This search goes through 11 crystals of space group Imm2 that contain selenium, calculating the minimum direct gap of each in turn with PBE+D3(BJ) in VASP, until one reaches 0.227 eV within 0.020 eV. Known values of the volume per atom, from earlier calculations, for each candidate:

```
candidate  volume per atom (Å³)
Mo2SeS3                  17.891
MoSeS                    18.517
WMoTeSe3                 20.934
WMoTe2Se2                22.072
Mo2TeSe3                 20.871
LiSe2ClO2                21.753
In2Se3                   28.812
WSeS                     18.665
WMo3Se8                  19.772
W2TeSe3                  21.017
W3MoSe8                  19.837
```

The choice is guided by earlier results for crystals of space group Imm2 that contain selenium: where the volume per atom is larger, the minimum direct gap is mostly smaller.

Starting with Mo2TeSe3 gives 0.909 eV. Since the result exceeds the target, In2Se3 follows, with a larger volume per atom of 28.812 Å³, and yields 0.237 eV. This is the crystal that was looked for. It meets 0.227 eV, and the search needed two runs.